## Setting the maximum atomic spin moment of VW3Se2S6 (P3m1) by pressure

This section determines the pressure at which VW3Se2S6 (P3m1) has a maximum atomic spin moment of 0.57 μB, within 0.01 μB, using LDA in SIESTA. With r2SCAN+D3(BJ), the crystal structures had been relaxed prior to the calculations reported here. At present, runs can be set up at 0, 1, 2 and 4 GPa only.

A first run at 0 GPa results in 0.64 μB.

Because the opening run already used the outermost setting and came out too high, the search could move in one direction only. The next run used 2 GPa, with the result 0.57 μB.

Since the result falls within the tolerance of the target, the search ends.